# Screening of crystals of space group R3m for a chosen longitudinal speed of sound

Using SevenNet with SevenNet-l3i5, longitudinal speed of sound is calculated candidate by candidate to find which of 13 crystals of space group R3m reaches 7.490 km/s within 0.100 km/s. From earlier calculations, the mean nearest-neighbour distance of every candidate is already known and is given in the following table.

| candidate | mean nearest-neighbour distance (Å) |
|---|---|
| BaTiO3 | 2.0610 |
| HfTaSiC | 2.3508 |
| In5As4P | 2.6475 |
| AlCdSbSe | 2.5859 |
| GeSnTeSe | 2.8628 |
| Zr2Hf3NO4 | 2.2380 |
| Ti3TaCo8 | 2.4819 |
| AlAgAu | 2.6648 |
| TiNbPb2O6 | 2.1172 |
| HfMoCN | 2.2040 |
| InAg2AuPd | 2.8439 |
| HfCrCN | 2.1463 |
| MgScGaO4 | 1.9909 |

For crystals of space group R3m, earlier results show that a larger mean nearest-neighbour distance mostly goes with a lower longitudinal speed of sound. This trend guides the choice of the next candidate.

First in line is HfMoCN, with a longitudinal speed of sound of 6.347 km/s. A smaller mean nearest-neighbour distance is needed, and BaTiO3 (2.0610 Å) is calculated next, returning 5.012 km/s. The result for BaTiO3 moved away from the target, against the rule of thumb, so mean nearest-neighbour distance is not the only factor. The search continues. Since the value is too low, MgScGaO4 is tried next, having a smaller mean nearest-neighbour distance of 1.9909 Å. It yields 7.527 km/s. With this, the crystal sought is found after three runs.